Here is the search for a band gap of 4.19 eV, within 0.10 eV, among 12 crystals of four elements. Each candidate was calculated in turn with HSE06@PBE in GPAW. These calculations start from structures that had already been relaxed with PBE. Below is the mean atomic mass of each candidate, which was known beforehand.

| candidate | structure | mean atomic mass (u) |
|---|---|---|
| CsLiSO4 | P6_3 | 34 |
| HfSi2PbO8 | I-4m2 | 47 |
| BaHf2SnO6 | Amm2 | 71 |
| ZnCd2TeSe2 | Imm2 | 96 |
| Mg2ZnSi3N6 | Cm | 24 |
| Al2Ga2SbAs3 | Cm | 67 |
| NaLaSn2O6 | C2/m | 50 |
| Hf2SeSCl4 | P4/mmm | 76 |
| Ca2ZrPbO6 | P4/mmm | 47 |
| KCaIBr2 | Pmma | 73 |
| Ba2TaBiS6 | R-3 | 86 |
| MgZnCd2Te4 | Ama2 | 103 |

The guide here was a trend from earlier results for crystals of four elements, in which a higher mean atomic mass mostly comes with a smaller band gap.

1. BaHf2SnO6 came first and gave 4.54 eV.
2. With the result too high, KCaIBr2 came next because of its higher mean atomic mass (73 u). It gave 4.21 eV.

That matches the target of 4.19 eV, so the search among the crystals ended here after two runs.